Selecting a crystal by change in volume per atom from cadmium-doped crystals

I searched 12 cadmium-doped crystals for a change in volume per atom of -0.47 % within 0.09 %. The change in volume per atom of each candidate was computed individually with PBEsol in the unnamed plane-wave code.

For each candidate, the distance to the site's neighbours was already available from earlier calculations. These values are as follows.

```
candidate,crystal structure,defect,mean distance to neighbours (Å)
Ga3InP4,Amm2,"Cd-doped, cell of 32 atoms",2.474
Ga3In4As7,R3m,"Cd-doped, cell of 42 atoms",2.630
ZnSe,zinc blende,"Cd-doped, cell of 54 atoms",2.588
Ba2MgInGe2,Pmm2,"Cd-doped, cell of 24 atoms",2.639
Cu2ZnSnSe4,I-42m,"Cd-doped, cell of 32 atoms",2.612
Al12CuRu,Amm2,"Cd-doped, cell of 56 atoms",2.921
Al6Ni2CuPt,P3m1,"Cd-doped, cell of 30 atoms",2.573
Cu2ZnSnS4,Pmn2_1,"Cd-doped, cell of 32 atoms",2.505
Ag5HgSn2,Pm,"Cd-doped, cell of 32 atoms",2.959
LaAlO3,R-3c,"Cd-doped, cell of 40 atoms",2.690
AlGa2BAs4,P3m1,"Cd-doped, cell of 72 atoms",2.529
BaIn9Ir2,P6/mmm,"Cd-doped, cell of 24 atoms",3.130
```

Earlier results show a tendency among cadmium-doped crystals: a larger distance to the site's neighbours mostly goes with a smaller change in volume per atom. This served as a guide for the choice. I began with Cd-doped Ba2MgInGe2, which gave -0.19 %. To bring the value down, I chose Cd-doped LaAlO3, whose distance to the site's neighbours is larger at 2.690 Å. Its result was -0.47 %. With this result inside the tolerance, this crystal is the one sought, found after two runs.